# Which of the crystals that contain indium has the volume per atom we need

The question for this entry: which of 14 crystals that contain indium has a volume per atom of 28.824 Å³, within 0.700 Å³? We calculate the volume per atom with MACE-MPA-0 in MACE, one candidate at a time. Below is the mean atomic mass of each candidate, known before the search starts.

| candidate | mean atomic mass (u) |
|---|---|
| Sr2Mg3InAg2 (I4mm) | 72.34 |
| Y2Sc2InN5 (I4mm) | 45.26 |
| Al3In3Ni4 (P2/m) | 66.02 |
| GaInAg2S4 (I-4) | 66.07 |
| GaInSbN (P3m1) | 80.08 |
| InN (WC type) | 64.41 |
| KInSe2 (I-42d) | 77.97 |
| AlGa3In2P6 (Cm) | 54.30 |
| AlIn2Sb2As (I-4m2) | 95.84 |
| In2Ni3S2 (R-3m) | 67.12 |
| In2BAsP2 (I-4m2) | 62.89 |
| InCuO2 (P-6m2) | 52.59 |
| GaIn3As4 (P3m1) | 89.23 |
| CaInAgSe3 (Cm) | 83.28 |

A useful guide for crystals that contain indium: in earlier results, a higher mean atomic mass mostly came with a larger volume per atom. We choose candidates with this in mind.

For Al3In3Ni4, the first candidate, the volume per atom is 16.000 Å³. The result is below the target. We move to a higher mean atomic mass and pick AlIn2Sb2As (95.84 u), which gives 31.834 Å³. A linear estimate from the last two results points to a mean atomic mass of about 90.17 u. The closest remaining candidate is GaIn3As4, at 89.23 u. It gives 28.367 Å³. That meets the target of 28.824 Å³ within the tolerance, and the search stops here.